Selecting from films with (010) faces by surface energy

We search 13 films with (010) faces for a surface energy of 0.33 J/m² within 0.03 J/m², calculating each candidate separately with PBEsol in VASP.

Earlier calculations give the mean nearest-neighbour distance of each candidate, listed below.

```
candidate       crystal structure    film  mean nearest-neighbour distance (Å)
PdPtTe2(010)               P2_1/m   8.0 Å                                2.584
AlInCu2O4(010)               C2/m   4.6 Å                                1.845
GeSnO4(010)                  Cmmm  13.1 Å                                1.933
Na6ZnSn2(010)                C2/m   5.4 Å                                2.844
Pb4Te2SeS(010)               C2/m   6.6 Å                                2.941
Pb3TeSe2(010)              P2_1/m   8.8 Å                                2.887
Al4GaAsP4(010)                 Cm   7.8 Å                                2.345
Mg2Be4P3N(010)                 Cm   5.3 Å                                1.984
Zn4SeS3(010)                   Cm   7.7 Å                                2.283
MgZnO2(010)                  Pmmn   6.4 Å                                2.102
NiPdSi2(010)               Pmc2_1   5.8 Å                                2.326
Al2GaAsP2(010)               Imm2   3.9 Å                                2.316
Ga5As3P2(010)                  Cm   3.9 Å                                2.337
```

Among films with (010) faces, a larger mean nearest-neighbour distance mostly goes with a lower surface energy, according to earlier results. The search uses this to pick candidates.

The search begins with Zn4SeS3(010), which gives 0.42 J/m². That is too high, so the next candidate has a larger mean nearest-neighbour distance: Al4GaAsP4(010), at 2.345 Å. It gives 0.91 J/m². With Al4GaAsP4(010), the value moves away from the target, which shows that the mean nearest-neighbour distance is not the only factor at work. To bring the value down, the next candidate is Na6ZnSn2(010), with a larger mean nearest-neighbour distance of 2.844 Å. It gives 0.32 J/m². With this result inside the tolerance, the search is complete.